Screening films with (11-20) faces that contain tellurium for a given value of electron affinity

One candidate at a time, r2SCAN+rVV10 calculations in the unnamed plane-wave code give the electron affinity of 9 films with (11-20) faces that contain tellurium, with the aim of reaching 4.133 eV within 0.030 eV.

The following table lists the band gap of each candidate, taken from earlier calculations.

| candidate | crystal structure | film | band gap (eV) |
|---|---|---|---|
| HgZnTe2(11-20) | R3m | 9.0 Å | 1.437 |
| ZnTe(11-20) | P6_422 | 11.4 Å | 0.729 |
| Pb5Te3Se2(11-20) | R-3m | 4.5 Å | 1.521 |
| Zn4TeSe2S(11-20) | P3m1 | 10.0 Å | 2.154 |
| CdPbTe2(11-20) | R-3m | 9.0 Å | 0.822 |
| Sc2Tl5Bi3Te10(11-20) | – | 11 Å, Sc at the surface | 0.704 |
| BeCdTeSe(11-20) | P3m1 | 12.5 Å | 2.049 |
| Lu2Tl5Bi3Te10(11-20) | – | 11 Å, Lu at the surface | 0.651 |
| MgZn2Te3(11-20) | P3m1 | 6.7 Å | 2.106 |

Since earlier results for films with (11-20) faces that contain tellurium show that those with a larger band gap mostly have a smaller electron affinity, the band gap of each candidate offered a guide to where its electron affinity would lie.

The first candidate is BeCdTeSe(11-20), and its electron affinity comes out as 3.692 eV. This is below the target, and HgZnTe2(11-20) is chosen next for its smaller band gap of 1.437 eV. It yields 3.878 eV. The result is too low. Turning to a smaller band gap, the next candidate is CdPbTe2(11-20) (0.822 eV), which gives 4.180 eV. For reference, the band gap sought lies in the interval from 0.822 eV to 1.437 eV, as follows from the results so far and the rule used to choose candidates. The untried candidates all lie outside this interval. The search therefore closes without a match, and the closest computed value is 4.180 eV, for CdPbTe2(11-20).